Finding the biaxial strain in its plane that gives Sb2Te2Se (single layer) a chosen band gap

The question now is at which biaxial strain in its plane the band gap of Sb2Te2Se (single layer) reaches 0.923 eV, to within 0.010 eV. I answer it with r2SCAN+D3(BJ) calculations in GPAW. These values rest on structures that had already been relaxed, using PBEsol rather than the present method. Keep in mind that the only settings I am able to compute are 0, +1.2, +2.4 and +3.6 %.

The first run, at 0 %, gives 0.972 eV. My first run used a setting at one end of the range, and the value came out too high. That leaves settings on one side only, so I try +2.4 % next, which gives 0.849 eV. The linear estimate from the last two runs is about +1.0 %. The nearest setting I can use is +1.2 %, and there I obtain 0.928 eV. The result lies within the tolerance of the target, so I am done after three runs.